Finding the biaxial strain in the (010) plane at which W3MoSe8 (Imm2) reaches the wanted mean nearest-neighbour distance

The question is at which biaxial strain in the (010) plane the mean nearest-neighbour distance of W3MoSe8 (Imm2) reaches 2.510 Å, within 0.001 Å. I answer it with PBE+D3(BJ) calculations in VASP 6.6.1. The available runs cover -4.5, -3, -1.5 and 0 %, with nothing in between.

The first result, at 0 %, is 2.533 Å. At this point the result is too high, and stretching a crystal usually moves its atoms apart. That points to -3 %, and the run there gives 2.517 Å.

Drawing a straight line through the last two results, I expect the target near -4.3 %. I run the nearest available setting, -4.5 %, and get 2.510 Å. It falls within the tolerance, which ends the search after three runs.

I put all the runs described so far into the following table, in the order I made them.

```
strain (%),mean nearest-neighbour distance (Å)
0,2.533
-3,2.517
-4.5,2.510
```